## Tuning the uniaxial stress of AlIn3Sb2P2 (Amm2) by strain along [100] under uniaxial stress

The aim is to find the strain along [100] under uniaxial stress that brings the uniaxial stress of AlIn3Sb2P2 (Amm2) to -0.68 GPa, to within 0.10 GPa. Each run is a calculation with PBEsol in VASP 6.6.1. Calculations are available only at -2, -1, +1 and +2 %.

The search begins at +1 %, which gives 0.69 GPa. So far the value is too high. It is known that more stretching needs more tensile stress, and this points to -2 % as the next setting. The calculation there gives -1.50 GPa. A straight line through the last two runs reaches the target at about -0.9 %. The nearest available setting is -1 %, which gives -0.75 GPa. This meets the target of -0.68 GPa within the tolerance, which ends the search.

The table below lists all of these runs in the order in which they were made.

```
strain (%)  uniaxial stress (GPa)
1                            0.69
-2                          -1.50
-1                          -0.75
```